Finding a crystal of the required bulk modulus among crystals of three elements

This search goes through 11 crystals of three elements one at a time, calculating the bulk modulus with PET-MAD-S 1.6 in UPET 0.3.1, until one reaches 168.3 GPa within 10.0 GPa. Values of volume per atom already calculated for the candidates:

| candidate | volume per atom (Å³) |
|---|---|
| HfMo2N3 (P-6m2) | 10.6 |
| ScAlP2 (P3m1) | 23.4 |
| Ti2SiN (P6_3/mmc) | 12.4 |
| MgZnSe2 (P6_3mc) | 24.5 |
| HfNb3N4 (C2/m) | 11.2 |
| TaMoC2 (P4/mmm) | 10.7 |
| TaMo3N4 (P2/m) | 10.2 |
| HfSi4C5 (I-4) | 11.3 |
| Sr3GeSe4 (Pm-3m) | 29.1 |
| NaAsF4 (Cmmm) | 14.1 |
| WMo2N3 (Cm) | 10.0 |

For crystals of three elements, earlier data show a lower bulk modulus mostly accompanying a larger volume per atom. That trend informs which candidate comes next. A first run on HfNb3N4 returns a bulk modulus of 274.1 GPa. Too high. Moving to a larger volume per atom, we try NaAsF4 (14.1 Å³), which gives 49.3 GPa. By a linear estimate the target sits at a volume per atom of about 12.6 Å³, so the next candidate is Ti2SiN, with 12.4 Å³, the nearest of those left. Result: 168.2 GPa. Ti2SiN meets the target with 168.2 GPa, after three runs in all.